To find the thickness of a film with (0001) faces at which ZnSnO3 (R-3) had a band gap of 1.77 eV, within 0.04 eV, a series of PBEsol calculations was run in GPAW. The calculations were restricted to the settings 4.7, 9.4, 14 and 18.7 Å, and no other values were accessible.

The first run, at 9.4 Å, gave 2.13 eV. Too high a value had been obtained, and with only one run the direction was unclear. At 4.7 Å, the second run gave 2.55 eV. The result had moved away from the target, and the next run, at 18.7 Å on the other side, gave 1.75 eV. This was within the tolerance, and the search ended there.